Calculations with SevenNet-0 in SevenNet are made for one candidate at a time, to find which of 10 crystals that contain zinc has a volume per atom of 11.38 Å³ within 0.10 Å³. The mean atomic mass of each candidate is already known and is listed below.

| candidate | structure | mean atomic mass (u) |
|---|---|---|
| ZnIn4SnN6 | Cm | 61 |
| MgZnGaAgS4 | I-4 | 49 |
| Zn3Cu | P6_3/mmc | 65 |
| Zn2Ga2CdO6 | R3m | 44 |
| LaYZnO4 | I4mm | 51 |
| Zn2PHO5 | P-1 | 27 |
| MgZn4O5 | Cm | 37 |
| Zn3SnO4 | P3m1 | 47 |
| Mg2Zn3CdO6 | C2 | 38 |
| ZnHgSn2O6 | R3 | 60 |

Earlier results for crystals that contain zinc show that a higher mean atomic mass mostly goes with a larger volume per atom. This is used to guide the choice.

For Zn3Cu, taken first, the volume per atom is found to be 13.76 Å³.

Too high a value is obtained, so the search moves to a lower mean atomic mass. For LaYZnO4, with 51 u, the result is 13.48 Å³.

The result exceeds the target, and a candidate with a lower mean atomic mass is therefore chosen, namely Zn2Ga2CdO6 (44 u). It yields 12.22 Å³.

A straight line through the last two results places the target at a mean atomic mass of about 39 u. Of the remaining candidates, Mg2Zn3CdO6 comes nearest (38 u) and gives 13.07 Å³.

With Mg2Zn3CdO6, the search moves away from the target despite the rule of thumb, indicating that the mean atomic mass is not all that counts. Further candidates are considered. As the value is too high, Zn2PHO5 is calculated next, its mean atomic mass being lower at 27 u. The result is 11.32 Å³.

With this result, the search is concluded. This crystal meets the target.